Selecting a crystal with a target maximum zone-centre phonon frequency without LO shift from crystals that contain antimony

The question addressed here is which of 15 crystals that contain antimony has a maximum zone-centre phonon frequency without LO shift of 194.0 cm⁻¹, within 20.0 cm⁻¹. The maximum zone-centre phonon frequency without LO shift is calculated with PBE in VASP for one candidate at a time.

Already known for each candidate is the mean atomic mass, which the following table lists.

| candidate | mean atomic mass (u) |
|---|---|
| Al4InSb5 (R3m) | 83.15 |
| AlGaSbN (Pmm2) | 58.12 |
| Al3In2Sb4As (R3m) | 87.25 |
| In4SbP3 (P-43m) | 84.25 |
| K2AgSb (Cmcm) | 76.96 |
| Fe2SbAsS2 (Pc) | 62.08 |
| Sr2AlSbO6 (Fm-3m) | 42.00 |
| Al3Ga2InSb6 (P31m) | 88.81 |
| LiMgSb (half-Heusler) | 51.00 |
| LaPtSb (P-6m2) | 151.92 |
| Al4SbAs2P (R3m) | 51.31 |
| Rb2Mg2BiSb (P4mm) | 91.71 |
| AlGa2SbAs2 (I-4m2) | 73.01 |
| AlGa2Sb3 (P3m1) | 88.62 |
| B2SbP (P3m1) | 43.59 |

Previous results for crystals that contain antimony suggest an opposing trend: where the mean atomic mass is higher, the maximum zone-centre phonon frequency without LO shift is mostly lower, and the search draws on this.

For the first candidate, Fe2SbAsS2, the result is 442.1 cm⁻¹. Because the value exceeds the target, Rb2Mg2BiSb is tried next, since its mean atomic mass of 91.71 u is higher. It returns 243.3 cm⁻¹. The result is too high, so a candidate with a higher mean atomic mass is needed, and LaPtSb, at 151.92 u, gives 178.7 cm⁻¹. It follows that this is the crystal being looked for, found after three runs.